We go through 11 crystals that contain sodium one at a time, computing the volume per atom with rev-vdW-DF2 in CP2K 2026.2, until one lands within 0.700 Å³ of 18.943 Å³. Known beforehand for all candidates, the mean atomic mass is:

```
candidate   structure  mean atomic mass (u)
NaZn2AlTe4      I-42m                  86.4
NaAsF6          Fm-3m                  26.5
KNa2         P6_3/mmc                  28.4
NaLiSc2Se4     P4/mmm                  54.5
NaPF6           Fm-3m                  21.0
NaBiTe2          R-3m                 121.8
NaBi           P4/mmm                 116.0
NaInH4           R-3m                  23.6
NaLi3Cl4        Pm-3m                  23.2
NaSbF6          Fm-3m                  32.3
NaBiF6          Fm-3m                  43.2
```

Among crystals that contain sodium, a higher mean atomic mass mostly goes with a larger volume per atom, according to earlier results. The search uses this to pick candidates.

Starting candidate NaBiF6. Result: 20.621 Å³. That is too high, so we move to a crystal with a lower mean atomic mass: NaSbF6, at 32.3 u. It gives 18.963 Å³. This crystal is the one the search looks for, so it stops here.